Find the strain along [100] under uniaxial stress at which Cd2SeS (P-4m2) has a mean nearest-neighbour distance of 2.564 Å, within 0.001 Å. The runs use Stillinger-Weber in LAMMPS. The search is restricted to -1, 0, +1 and +2 %, since no other settings can be run.

A first run at +1 % yields 2.561 Å. So far the result is too low, and stretching a crystal usually moves its atoms apart. This points to +2 %, which gives 2.564 Å. This lies within the tolerance, so the search ends after two runs.